Which of 12 crystals of space group F-43m has a formation energy of -2.7324 eV/atom, within 0.1000 eV/atom? We calculate the formation energy for one candidate at a time, with SevenNet-l3i5 in SevenNet 0.13.0. Known mean nearest-neighbour distance of the candidates, from earlier calculations:

| candidate | mean nearest-neighbour distance (Å) |
|---|---|
| AlNiWMo | 2.65 |
| NaLaHfTiO6 | 2.14 |
| SrLiZrNbO6 | 2.19 |
| BaZrNbPbO6 | 2.24 |
| BaSrZrSnO6 | 2.26 |
| BaSrZrNbO6 | 2.24 |
| CsRbZrCl6 | 2.78 |
| SrScIr4 | 2.82 |
| GaNiCuPt | 2.58 |
| BaSrHfNbO6 | 2.24 |
| CaScPbBiO6 | 2.25 |
| BaSrTiNbO6 | 2.19 |

For crystals of space group F-43m, earlier results link a larger mean nearest-neighbour distance mostly to a higher formation energy. The next candidate is chosen accordingly.

The first calculation, for BaSrHfNbO6, gives -3.0275 eV/atom. Since the value is too low, we pick BaSrZrSnO6, whose mean nearest-neighbour distance is larger at 2.26 Å. The result is -2.7184 eV/atom. This is the crystal that was looked for, and the search ends.